# Determination of the share of Hg replaced by Cd that gave ZnHgS2 (Cm) the wanted band gap

The task was to find the share of Hg replaced by Cd at which the band gap of ZnHgS2 (Cm) reached 1.48 eV, within 0.05 eV. This was determined with PBE calculations in VASP 6.6.1. No runs could be made outside the settings 0, 33.3, 66.7 and 100 %.

A first calculation at 33.3 % returned 0.86 eV. The result fell short of the target, and a single run did not show which way to go. A second run at 66.7 % gave 1.13 eV.

The last step went the right way but not far enough, so the next run was at 100 %. It gave 1.47 eV. This satisfied the target value, 1.48 eV, within the tolerance. The search was stopped after three runs.